Reaching a chosen band gap in Mg3ZnO4 (P4/mmm) by adjusting strain along [001] under uniaxial stress

For Mg3ZnO4 (P4/mmm), we search for the strain along [001] under uniaxial stress that yields a band gap of 2.709 eV, allowing a deviation of 0.010 eV. Each trial is a calculation with vdW-DF-cx in SIESTA 5.4.2. A run is possible at each of -3.6, -2.4, -1.2 and 0 %, and these are the only settings we can use.

The first run, at 0 %, gives 2.626 eV. With the first setting at the end of the range giving a value that is too low, there is only one direction left in which to look. The search therefore continues with -2.4 %, which yields 2.791 eV. The linear estimate based on the two most recent runs is about -1.2 %. Since -1.2 % is the nearest setting available, we calculate there and find 2.707 eV. Since this is within the tolerance, no further runs are needed, and the search ends after three runs.